**Search for a target density of states near the Fermi level among crystals with the Heusler structure**

Which of 14 crystals with the Heusler structure has a density of states near the Fermi level of 0.751 states/eV per atom, within 0.020 states/eV per atom? To answer this, the density of states near the Fermi level is calculated for one candidate at a time with PBE+SOC in Elk. Structural relaxation preceded the calculations and was carried out with PBE. For all candidates, the mean atomic mass is known already, as listed here.

| candidate | mean atomic mass (u) |
|---|---|
| ZrCu2Au | 103.82 |
| LiZn2Ir | 82.48 |
| LiCrRu2 | 65.27 |
| ZrCu2Ag | 81.55 |
| Li2MgSn | 39.22 |
| Li2MgPb | 61.35 |
| LiTaRu2 | 97.51 |
| Li2MgIn | 38.25 |
| ZrAlCu2 | 61.32 |
| LiGa2Ir | 84.65 |
| LiRu2W | 98.23 |
| ZrCdCu2 | 82.68 |
| Li2MgCd | 37.65 |
| LiAl2Ir | 63.28 |

For crystals with the Heusler structure, earlier results indicate that the density of states near the Fermi level is mostly higher where the mean atomic mass is higher. This trend guides the choice.

1. The search starts with LiAl2Ir, whose density of states near the Fermi level is found to be 0.393 states/eV per atom.
2. Because the last result is too low, LiRu2W is chosen next for its higher mean atomic mass, 98.23 u. It yields 0.735 states/eV per atom.

This crystal is therefore the one sought, and the search ends.